This search targets a density of 7.38 g/cm³, within 0.06 g/cm³, for MnTe (NiAs type). The variable is the pressure, and PBEsol calculations in VASP 6.6.1 supply each value. Only the settings 0, 2, 4 and 6 GPa enter the calculations, so the answer must come from among them.

We begin at 0 GPa and obtain 7.05 g/cm³. The search now has a value that is too low. Because pressure raises the density, it turns to 2 GPa, and this run produces 7.41 g/cm³. This is within the tolerance of the target value, so the search ends.